## Determination of the pressure that sets the lattice parameter a of AlBiO3 (cubic perovskite)

Calculations with PBEsol+D3(BJ) in GPAW determine which pressure brings the lattice parameter a of AlBiO3 (cubic perovskite) to 3.715 Å, within 0.002 Å. For this search, runs are limited to 0, 2, 4, 6 and 8 GPa.

The first run, at 0 GPa, gives 3.737 Å. 2 GPa is chosen next because the value so far is too high and pressure usually shortens the lattice parameters. It gives 3.725 Å. A straight line through the two latest results gives about 3.7 GPa. The nearest setting that can be used is 4 GPa. It gives 3.714 Å. With this result inside the tolerance of the target, the search is complete.